Let's find which biaxial strain in the (001) plane brings the density of Cs3I2Br (P4/mmm) to 4.61 g/cm³, within 0.01 g/cm³. The calculations use PBEsol in VASP. Runs exist for 0, +0.5, +1 and +1.5 %. Those are the only settings we can pick from.

Our first setting is 0 %, and it gives 4.67 g/cm³. The value so far is too high. We know that stretching a crystal usually lowers its density, so the next setting should lie on the side that corrects this. That points to +1 %, which gives 4.61 g/cm³. This is close enough to the target of 4.61 g/cm³, and we can stop.